The task is to find, among 9 crystals that contain nitrogen, a crystal whose maximum zone-centre phonon frequency without LO shift is 629.9 cm⁻¹ within 8.0 cm⁻¹. Each candidate is calculated in turn with LDA, using the unnamed code. From earlier calculations, the candidates have the following mean nearest-neighbour distances:

| candidate | structure | mean nearest-neighbour distance (Å) |
|---|---|---|
| B4PN3 | Pmm2 | 1.5021 |
| ZrTaSiN | R3m | 2.2940 |
| Sc3InN4 | Pm-3m | 2.2394 |
| TiMoN2 | P4/mmm | 2.1086 |
| Al2GaInN4 | I-4 | 1.9178 |
| Ti2NbN3 | C2/m | 2.0955 |
| Ti6C5N | C2/m | 2.1189 |
| YSc2N3 | P-3m1 | 2.2656 |
| GeSn5N8 | I-4 | 1.9624 |

For crystals that contain nitrogen, earlier results link mean nearest-neighbour distance and maximum zone-centre phonon frequency without LO shift: where the mean nearest-neighbour distance is larger, the maximum zone-centre phonon frequency without LO shift is mostly lower. This trend guides the choice.

1. The calculation for GeSn5N8, the first candidate, gives 758.2 cm⁻¹.
2. The result is too high. With a larger mean nearest-neighbour distance of 2.0955 Å, Ti2NbN3 is next and gives 628.0 cm⁻¹.

The match is within the tolerance, so the search over crystals is complete.